Our task is to locate the biaxial strain in the (100) plane that brings the band gap of ZrHf3Se3S5 (Cm) to 0.38 eV, within 0.01 eV, by means of PBE+D3(BJ) calculations in the unnamed plane-wave code. Calculations are available only at the following settings: -1, -0.5, 0, +0.5 and +1 %.

The first run, at +0.5 %, gives 0.48 eV. Because the value is too high and its dependence on the setting is not yet known, a second run follows at 0 %. It gives 0.41 eV.

The change was in the right sense but too small. The next run is therefore made further on, at -0.5 %, and gives 0.34 eV. The settings -0.5 % and 0 % are neighbours, and their results bracket the target of 0.38 eV. Neither result, however, lies within the tolerance. The closer of the two is 0 %, with 0.41 eV. A straight line between the two results reaches the target at about -0.21 %.